For W4MoN5 (P-6m2), the biaxial strain in the (0001) plane is varied until the strain normal to the plane is within 0.10 % of -0.73 %. The runs use LAK in VASP. Results can be obtained for -2, -1, +1 and +2 %, and for no setting in between or beyond.

At -1 %, the first calculation gives 0.73 %. The value so far is too high. Since a crystal that is stretched in a plane usually gets thinner across it, the next setting is +2 %, which gives -1.34 %. Fitting a straight line to the last two results puts the target near +1.1 %. The run is made at +1 %, the nearest available setting, giving -0.66 %. With this result the target of -0.73 % is met within the tolerance, after three runs in total.